# A target minimum direct gap among crystals that contain boron

Calculations with r2SCAN+D3(BJ) in VASP search 8 crystals that contain boron for a minimum direct gap of 2.906 eV, within 0.090 eV. One candidate is calculated at a time. The table below gives the known mean atomic mass of every candidate.

<table>
<tr><th>candidate</th><th>structure</th><th>mean atomic mass (u)</th></tr>
<tr><td>BP</td><td>wurtzite</td><td>20.89</td></tr>
<tr><td>InBN2</td><td>P-4m2</td><td>38.41</td></tr>
<tr><td>AlB3N4</td><td>Pmm2</td><td>14.43</td></tr>
<tr><td>AlB7N8</td><td>Imm2</td><td>13.42</td></tr>
<tr><td>AlB3P4</td><td>Imm2</td><td>22.91</td></tr>
<tr><td>AlB5N6</td><td>P-62m</td><td>13.76</td></tr>
<tr><td>AlGa2BAs4</td><td>Pmm2</td><td>59.62</td></tr>
<tr><td>B2AsN</td><td>Amm2</td><td>27.64</td></tr>
</table>

The search was guided by earlier results for crystals that contain boron. In these, the minimum direct gap is mostly smaller where the mean atomic mass is higher. The first candidate is B2AsN. Its minimum direct gap is 0.910 eV. The result is below the target. So the next candidate has a lower mean atomic mass: AlB5N6, at 13.76 u. It gives 4.468 eV. The last two results define a straight line. It reaches the target near a mean atomic mass of 19.85 u. BP, with 20.89 u, is closest. It yields 2.943 eV. This is the crystal that was looked for. No further crystals were checked.